## Finding the biaxial strain in the (001) plane that gives ZrHfO4 (P-4m2) a chosen mean nearest-neighbour distance

The mean nearest-neighbour distance of ZrHfO4 (P-4m2) is to be brought to 2.0440 Å, within 0.0020 Å, by varying the biaxial strain in the (001) plane. Each run is an r2SCAN calculation in VASP. Only the settings -3, -2, -1 and 0 % are available for runs.

Starting at 0 %, the result is 2.0648 Å. The result so far is too high. As stretching a crystal usually moves its atoms apart, the search moves to -1 %, which yields 2.0545 Å. A straight line through the last two runs reaches the target at about -2.0 %. The nearest available setting is -2 %, which gives 2.0440 Å. This lies within the tolerance of the target, so no further run is needed. Total: three runs.